The goal is an effective hole mass of 0.33 mₑ, within 0.07 mₑ. We test 16 crystals that contain scandium one by one, using PBEsol in GPAW. We used structures relaxed with PBE.

Earlier calculations give the minimum direct gap of each candidate:

| candidate | minimum direct gap (eV) |
|---|---|
| Y2ScInN4 (Pmmm) | 0.6 |
| ScIn5N6 (Cm) | 0.3 |
| Sc2GaInO6 (P-3m1) | 1.9 |
| La2ScAl3O9 (Cmmm) | 2.4 |
| La2ScAlO6 (P-6m2) | 3.3 |
| ScGa3O6 (R3) | 3.1 |
| ScAlBi2O6 (P-6m2) | 1.5 |
| ScSbTeS2 (Imm2) | 0.7 |
| MgSc4ZnO8 (F-43m) | 3.5 |
| ScInN2 (R-3m) | 2.3 |
| ScAlO3 (R3m) | 4.3 |
| YSc2GaN4 (P4mm) | 0.4 |
| Y3Sc2InN6 (P3m1) | 1.0 |
| ScNbPb2O6 (Amm2) | 2.8 |
| YScAl2N4 (Pmm2) | 0.9 |
| ScAl2BiO6 (R3) | 3.0 |

This trend holds for crystals that contain scandium in earlier results: a larger minimum direct gap mostly means a larger effective hole mass. It guides the next choice. The first candidate is La2ScAlO6. Its effective hole mass comes out at 2.28 mₑ. Too high, so a crystal with a smaller minimum direct gap is tried: ScIn5N6, at 0.3 eV, which gives 0.20 mₑ. Since the value is too low, we try ScSbTeS2. Its minimum direct gap of 0.7 eV is larger. The result is 0.72 mₑ. A straight line through the last two results puts the target at a minimum direct gap of about 0.4 eV. Of the remaining candidates, YSc2GaN4 comes nearest, at 0.4 eV. It gives 0.35 mₑ. This is the crystal sought. In total, four runs were made.